Searching crystals that contain arsenic for a target maximum zone-centre phonon frequency without LO shift

Among 11 crystals that contain arsenic, which one comes to a maximum zone-centre phonon frequency without LO shift of 356 cm⁻¹, within 10 cm⁻¹? To find out, PBE calculations are run in VASP, one crystal at a time. The table below collects the volume per atom for every candidate, as found in earlier calculations.

```
candidate   structure  volume per atom (Å³)
Ga4SbAs2P          Pm                24.449
RuAsP          Pmn2_1                15.912
Al2GaSbAs2      I-4m2                25.771
LaTiAsO6         P312                12.985
In2BSb2As        P3m1                27.957
Ga3AlAs4         Amm2                23.687
In2AsP            R3m                28.009
MgSiAs2         I-42d                24.081
HgSnAsN          P3m1                23.412
Hg2As3I          C2/c                28.514
Al2BiAs          P3m1                28.075
```

To choose among the candidates, we use what earlier results show for crystals that contain arsenic: a larger volume per atom mostly comes with a lower maximum zone-centre phonon frequency without LO shift. The search begins with RuAsP, whose maximum zone-centre phonon frequency without LO shift is 438 cm⁻¹. The result is too high. We move to a crystal with a larger volume per atom, HgSnAsN (23.412 Å³), which gives 520 cm⁻¹. The calculation for HgSnAsN moved away from the target. The volume per atom does not decide everything, and the search continues from here. Since the value lies above the target, we take Hg2As3I, whose volume per atom is larger at 28.514 Å³. Its result is 247 cm⁻¹. A linear estimate through the last two points gives a volume per atom of about 26.477 Å³. The remaining crystal closest to that is Al2GaSbAs2, at 25.771 Å³. It comes out at 356 cm⁻¹. The result is within the tolerance. This is the crystal we were searching for.